Here the question is at which biaxial strain in the (001) plane the density of Ba3Ti2SnO9 (Cmmm) comes to 6.583 g/cm³ (within 0.009 g/cm³). Calculations with rigid-ion Morse in LAMMPS provide the answer. Runs are available at -3, -2, -1 and 0 % and at no other settings.

Our first calculation was done at 0 %. It yields 6.452 g/cm³. The value so far is too low. Since stretching a crystal usually lowers its density, the next run moved to -1 %, which gave 6.516 g/cm³. A straight line through the last two runs reaches the target at about -2.0 %. The nearest available setting is -2 %, which gives 6.579 g/cm³. That result lies within the tolerance, and no further runs were needed. The search took three runs in total.

We list the complete sequence of runs below, from first to last.

| strain (%) | density (g/cm³) |
|---|---|
| 0 | 6.452 |
| -1 | 6.516 |
| -2 | 6.579 |